Adjusting biaxial strain in the (0001) plane to reach a target minimum direct gap for W3MoSe7S (P3m1)

I want the biaxial strain in the (0001) plane that brings the minimum direct gap of W3MoSe7S (P3m1) to 0.93 eV, within 0.02 eV, and I find it through rev-vdW-DF2 calculations in Quantum ESPRESSO. In this workflow I am limited to the settings -1, 0, +1 and +2 %.

I start at 0 %, which gives 1.16 eV.

This is too high. To learn which way to move, I run a second point at +1 %, which gives 1.05 eV.

A linear estimate from the last two runs puts the target near +2.1 %, so I run at +2 %, the closest setting available. It gives 0.94 eV.

The search is complete after three runs, as the result falls within the tolerance.

For reference, here are all the runs from this workflow in the order in which they were carried out.

| strain (%) | minimum direct gap (eV) |
|---|---|
| 0 | 1.16 |
| 1 | 1.05 |
| 2 | 0.94 |